Target density for AlIn3O6 (R3) and the share of In replaced by Ga that yields it

This entry searches for the share of In replaced by Ga at which AlIn3O6 (R3) has a density of 6.07 g/cm³, within 0.04 g/cm³. All runs use AM05 in SIESTA. Runs are available only at 0, 33.3, 66.7 and 100 %.

Run 1 at 0 % gives 6.59 g/cm³. First run: extreme setting, value too high. Remaining settings lie on one side. Run at 66.7 % gives 6.08 g/cm³. This is within the tolerance. The search ends.